The band gap of GaP (wurtzite) depends on the strain along [11-20] under uniaxial stress. Runs with r2SCAN+D4 in VASP are used to find where it comes to 1.48 eV, within 0.02 eV. Runs can only be done at 0, +0.8, +1.6 and +2.4 %. Nothing in between is available.

The search begins at 0 %, with a result of 1.76 eV.

With the first run at an extreme setting giving too high a value, there was only one way to go, and +0.8 % was run next, giving 1.63 eV.

Joining the last two results by a straight line gives about +1.72 % for the target. At +1.6 %, the nearest setting, the result is 1.49 eV.

That is close enough to the target of 1.48 eV, so the search stops here after three runs.